**Selecting from crystals of space group C2 that contain oxygen by transverse speed of sound**

The search covers 12 crystals of space group C2 that contain oxygen and looks for a transverse speed of sound of 2.185 km/s, allowing 0.080 km/s. Candidates are calculated singly with SevenNet-0, using SevenNet. The table below lists the volume per atom of each candidate, as known from earlier calculations.

\begin{tabular}{lr}
\hline
candidate & volume per atom (Å³) \\
\hline
SnC2O6 & 10.4 \\
Al2BBiO6 & 12.2 \\
Ti2GeO6 & 18.4 \\
TiGe2O6 & 16.4 \\
Sc2TaNbO8 & 11.4 \\
LiAlSiGeO6 & 10.5 \\
La3YTe4O4 & 23.3 \\
AlGa2P3O12 & 13.7 \\
CdSi2GeO7 & 11.3 \\
AlB2BiO6 & 14.7 \\
Ge2SnO6 & 15.6 \\
ScInSi2O7 & 12.1 \\
\hline
\end{tabular}

The choice is guided by earlier results for crystals of space group C2 that contain oxygen, where the transverse speed of sound is mostly lower when the volume per atom is larger.

The first calculation, for ScInSi2O7, yields 3.868 km/s.

This is too high, so the next candidate should have a larger volume per atom. The choice is La3YTe4O4, whose volume per atom is 23.3 Å³, and it gives 2.130 km/s.

The target is met by La3YTe4O4, with 2.130 km/s, and the workflow finishes after two runs.